### Screening crystals that contain calcium for a target band gap

To find a crystal among 9 crystals that contain calcium whose band gap equals 3.256 eV within 0.050 eV, we calculated the band gap candidate by candidate using PBE+U in SIESTA 5.4.2. Structural relaxation had been carried out separately with PBEsol before the properties were computed. The table below gives the known mean atomic mass for every candidate.

```
candidate,structure,mean atomic mass (u)
CaZr2PbO6,Pmm2,52.57
Ca3MnO4,C2/m,29.90
Ca2ZrTiO6,P4/mmm,31.52
CaHf2PbO6,Pmm2,70.03
CaTi2PbO6,Pmm2,43.90
CaTiFe2O6,R3,29.56
SrCaTi2O6,P4/mmm,31.94
Ca2NiMoO6,Fm-3m,33.08
SrCaHf2O6,P4/mmm,58.07
```

Earlier results for crystals that contain calcium show that those with a higher mean atomic mass mostly also have a larger band gap, and this trend guided the choice among the candidates. For the first candidate, Ca3MnO4, we obtain a band gap of 2.616 eV. The value falls short of the target, and we therefore selected CaTi2PbO6, whose mean atomic mass of 43.90 u is higher. Its calculation gives 2.833 eV. As the value lies below the target, the search continued with CaZr2PbO6, which has a higher mean atomic mass of 52.57 u and gives 3.285 eV. With agreement within the tolerance, this crystal is the one sought, found after three runs.